Among 14 crystals that contain hydrogen, the goal is a density of 3.55 g/cm³, within 0.20 g/cm³. Candidates are calculated individually with PBE using the unnamed code. For each candidate, the known mean atomic mass is given in the following table.

| candidate | mean atomic mass (u) |
|---|---|
| Be8H (P-42m) | 8.12 |
| Ca3H (Cu3Au type) | 30.31 |
| Sr3Zn2H (P6/mmm) | 65.77 |
| SiTe4H (P4/mmm) | 89.92 |
| MoH3 (P4/mmm) | 24.74 |
| PbH2 (CdI2 type) | 69.74 |
| Cs2H (P6/mmm) | 88.94 |
| Ca3H2C (P4/mmm) | 22.38 |
| Bi2H3 (Cmmm) | 84.20 |
| K3TeH (P4/mmm) | 49.18 |
| MgH2 (Cm) | 8.77 |
| ZnCuH3 (cubic perovskite) | 26.39 |
| NaCuH3 (cubic perovskite) | 17.91 |
| MgH (rock salt) | 12.66 |

For crystals that contain hydrogen, earlier results show that those with a higher mean atomic mass mostly have a higher density. That helps decide which candidate to try next.

For the first calculation I took ZnCuH3. The result is 5.00 g/cm³. This is too high. Going to a lower mean atomic mass leads to Be8H, at 8.12 u, which gives 1.76 g/cm³. Drawing a straight line through the last two points, the target corresponds to a mean atomic mass near 18.21 u. The nearest remaining crystal is NaCuH3 (17.91 u), which gives 3.46 g/cm³. That is within tolerance, so this crystal is the answer to the search.